Which of 8 crystals of space group Aem2 has a lattice parameter a of 7.65 Å, within 0.08 Å? The lattice parameter a was calculated with PBEsol in SIESTA, one candidate at a time.

For each candidate the mean atomic mass is already known. It is listed here.

| candidate | mean atomic mass (u) |
|---|---|
| Hg4Te2SeS | 146.07 |
| GaCuTeS | 73.23 |
| GaCd2AuO4 | 69.44 |
| In2CuAgSe4 | 89.62 |
| GaCd2AgO4 | 58.30 |
| Ga2HgS4 | 66.90 |
| CdGeAs2 | 83.72 |
| MgZnCdHgTe4 | 114.14 |

The choice is guided by earlier results for crystals of space group Aem2. In these, crystals with a higher mean atomic mass mostly also have a larger lattice parameter a.

First in line is Hg4Te2SeS. Its lattice parameter a is 8.94 Å. The result lies above the target. We therefore moved to a lower mean atomic mass and tried In2CuAgSe4 (89.62 u), which gives 8.38 Å. Too high, so we looked for a lower mean atomic mass. The choice is Ga2HgS4, whose mean atomic mass is 66.90 u, and the result is 7.71 Å. This crystal is the one we were looking for, so the search stops here.